Which pressure gives Lu (hcp) a c-axis Drude plasma energy of 6.196 eV, within 0.040 eV? This is determined with PBEsol in GPAW. Calculations can be run at 0, 2, 4 and 8 GPa only.

The search starts at 0 GPa, with a result of 5.497 eV. Run one, at the limit of the range, gave too low a value, which leaves the settings on one side. Of these, 4 GPa is next and yields 5.906 eV. The last two runs, joined by a straight line, put the target at about 6.8 GPa. The run at 8 GPa, nearest available, gives 6.224 eV. This is within the tolerance. The search is complete after three runs.